Search among crystals of space group Pm for a crystal with a given formation energy

To find a formation energy of -0.4103 eV/atom within 0.0500 eV/atom among 9 crystals of space group Pm, candidates are calculated one at a time with PBEsol in VASP.

For all candidates, the mean atomic mass is known beforehand and listed below.

```
candidate      mean atomic mass (u)
Co3Ni3Si2Ge                    53.5
MgHg3Se4                      117.7
Sc3AlO6                        25.8
Cs2Mg2I3BrCl2                  84.6
HfTi2Co3SiGe2                  69.4
Pt2Ru2Si3Ge                    93.6
Ti4NbRuC3N3                    38.6
Sc2Ga3InN6                     41.5
Mn4S5O3                        35.7
```

The choice uses the trend found earlier for crystals of space group Pm: a higher mean atomic mass mostly comes with a higher formation energy. First, Ti4NbRuC3N3 is calculated, giving -1.0143 eV/atom. Too low. The next candidate has a higher mean atomic mass: Co3Ni3Si2Ge, at 53.5 u, gives -0.4049 eV/atom. It is thus the crystal sought, identified after two runs.